For Ba2ZrTiO6 (P4/mmm), we search for the pressure that gives a density of 6.504 g/cm³ within 0.020 g/cm³, using rigid-ion Morse in LAMMPS. Runs exist only at the following settings: 0, 3, 6 and 12 GPa.

We start at 0 GPa and obtain 6.111 g/cm³.
So far the result is too low. Because pressure raises the density, the next run uses 6 GPa and obtains 6.311 g/cm³.
Drawing a straight line through the last two results, we expect the target at about 11.8 GPa. The run at 12 GPa, the nearest option, yields 6.490 g/cm³.
The search stops at 12 GPa, where the value of 6.490 g/cm³ meets the target of 6.504 g/cm³.